# Tuning the volume per atom of Nb2WC3 (P-3m1) by pressure

I wanted to find the pressure at which Nb2WC3 (P-3m1) had a volume per atom of 10.787 Å³, to within 0.020 Å³, and ran PBE calculations in GPAW 26.7.0 to find it. Only the settings 0, 2.5, 5, 7.5 and 10 GPa were available for runs, so I could not check anything in between.

My first run was at 0 GPa. It gave 10.940 Å³. The result so far was too high, and pressure lowers the volume per atom. That pointed to 5 GPa as the next setting, which gave 10.778 Å³. The result was within the tolerance, which ended the search after two runs.